The biaxial strain in the (001) plane is varied until the density of CaZrC4 (P-1) comes to 3.872 g/cm³, within 0.006 g/cm³. The runs use PBEsol in VASP 6.6.1. The available settings are 0, +1.2, +2.4 and +3.6 %, and no others can be run.

The search starts at 0 %. The result is 3.910 g/cm³.

So far the result is too high. It is known that stretching a crystal usually lowers its density. This points to +1.2 % as the next setting, which gives 3.874 g/cm³.

This result is close enough to the target, so no further run is needed.